Among 10 crystals that contain oxygen, I looked for one with a bulk modulus of 138.75 GPa (within 8.00 GPa), calculating the candidates one after another with PET-MAD-S 1.6 in UPET.

Earlier calculations already give the volume per atom for every candidate, as listed here:

| candidate | structure | volume per atom (Å³) |
|---|---|---|
| Ba2ZrO4 | I4/mmm | 16.91 |
| W4BO | I-4m2 | 12.52 |
| K2TaBiO6 | P4/mmm | 13.65 |
| ZnSiO3 | R3c | 8.39 |
| SiO2 | P4_12_12 | 14.37 |
| W2SO5 | P4mm | 18.11 |
| Ca4SO3 | Pm-3m | 16.51 |
| TiCu2WO6 | R-3 | 10.40 |
| Co2NiPbO4 | P2/m | 10.84 |
| Re2MoO9 | P-3m1 | 13.28 |

Since earlier results for crystals that contain oxygen show that a larger volume per atom mostly comes with a lower bulk modulus, that relation is used to decide which candidate to try.

The search begins with Ca4SO3, for which the bulk modulus is 89.15 GPa.

The result is too low, so a crystal whose volume per atom is smaller comes next. That is SiO2 (14.37 Å³), which gives 17.58 GPa.

For SiO2 the value went the wrong way despite the rule of thumb, which shows that the volume per atom alone does not decide the outcome. Even so, the search goes on. As the result lies below the target, the search continues with Co2NiPbO4, where the volume per atom is smaller at 10.84 Å³, and obtains 189.86 GPa.

A straight line through the last two results puts the target at a volume per atom of about 11.89 Å³. Of the remaining candidates, W4BO comes closest at 12.52 Å³, and it gives 296.28 GPa.

The result for W4BO moved away from the target, against the rule of thumb, so the volume per atom is evidently not all that matters. The search continues regardless. As the result lies above the target, the search continues with K2TaBiO6, where the volume per atom is larger at 13.65 Å³, and obtains 143.72 GPa.

This is the one we were after, which ends the search after five runs.